To find a crystal with a formation energy of -0.5636 eV/atom (within 0.0400 eV/atom) among 11 crystals of space group P4mm, I ran PBEsol calculations in Quantum ESPRESSO, one candidate after another. For each candidate, the mean nearest-neighbour distance is known from earlier work, and I've listed it below.

| candidate | mean nearest-neighbour distance (Å) |
|---|---|
| Ta3W3N4 | 2.1691 |
| HfV2WN2 | 2.0876 |
| NiPtSi2 | 2.3481 |
| SrHfSb2S2 | 2.7309 |
| LiNbS3 | 2.3266 |
| TiTaW2 | 2.7315 |
| CoCuAg2 | 2.5789 |
| Ba2VBiN4 | 2.2070 |
| TiAlCuAg | 2.6312 |
| CsNbO3 | 2.1043 |
| CsNa2CuS2 | 2.5618 |

Within crystals of space group P4mm, earlier results point to a higher formation energy for those with a larger mean nearest-neighbour distance in most cases, so I used that as a guide.

1. First up was LiNbS3, at -0.8489 eV/atom.
2. Being below the target, this pointed towards a larger mean nearest-neighbour distance, so I took NiPtSi2 next, with a mean nearest-neighbour distance of 2.3481 Å, and got -0.5596 eV/atom.

This crystal fits the target, so no further candidates needed checking.